Using MACE 0.3.16 with MACE-MPA-0, we change the share of Al replaced by Ti for Al2O3 (R-3c) until its density lies within 0.03 g/cm³ of 4.34 g/cm³. Calculations are limited to the settings 0, 25, 50, 75 and 100 %.

The first run, at 100 %, gives 4.52 g/cm³. Since the first run, at an extreme setting, came out too high, the search can only move in one direction. 75 % is next and yields 4.36 g/cm³. That meets the target 4.34 g/cm³ within the tolerance. Search complete after two runs.